## Search among point defects in crystals that contain nitrogen for a target change in volume per atom

From 11 point defects in crystals that contain nitrogen, a crystal with a change in volume per atom of 3.338 %, within 0.200 %, is to be found. Candidates are calculated singly with PBEsol in Quantum ESPRESSO.

For each candidate, the distance to the site's neighbours from previous calculations is shown in the table below.

| candidate | crystal structure | defect | mean distance to neighbours (Å) |
|---|---|---|---|
| W2MoN3 | P-6m2 | S-doped, cell of 24 atoms | 2.3246 |
| Ta2N | CdI2 type | P-doped, cell of 27 atoms | 2.3142 |
| AlBPN | P3m1 | Ge-doped, cell of 36 atoms | 1.9448 |
| TaNb2N3 | Amm2 | W-doped, cell of 30 atoms | 2.1878 |
| YAlIn2N4 | Pm | Cd-doped, cell of 32 atoms | 2.2737 |
| WMo3N4 | P-6m2 | O-doped, cell of 32 atoms | 2.2307 |
| Ti3Nb2N5 | I4/mmm | 20% P | 2.4983 |
| GaIn3N4 | P3m1 | Si-doped, cell of 32 atoms | 2.4312 |
| Zr2HfTi3N6 | P3m1 | 16.7% O | 2.2633 |
| ZrTi3Nb2N6 | P4/mmm | 4.17% C | 2.1235 |
| TiMoCN | P3m1 | W-doped, cell of 36 atoms | 2.1724 |

The choice is guided by a trend seen in earlier results for point defects in crystals that contain nitrogen: the distance to the site's neighbours and the change in volume per atom mostly rise together. Cd-doped YAlIn2N4 is calculated first, giving -0.831 %. Since the value is too low, Ti3Nb2N5 with 20% P is calculated next for its larger distance to the site's neighbours of 2.4983 Å. The result is 15.017 %. A straight line through the last two results puts the target at a distance to the site's neighbours of about 2.3328 Å. S-doped W2MoN3 comes nearest among those left (2.3246 Å) and gives 3.400 %. With 3.400 %, S-doped W2MoN3 meets the target of 3.338 %. In all, three runs were made.